Calculations with PBEsol in VASP were used to find the biaxial strain in the (001) plane at which ScZrTaV (Pmm2) has a density of states near the Fermi level of 1.12 states/eV per atom, within 0.01 states/eV per atom. The accessible settings are restricted to 0, +0.75, +1.5 and +2.25 %.

At 0 %, the first calculation gave 1.05 states/eV per atom. The search began at an extreme setting. That run gave a value below the target. All remaining candidates therefore lie on one side. The next run, at +1.5 %, gives 1.13 states/eV per atom. This lies within the tolerance of the target value. No further runs are needed.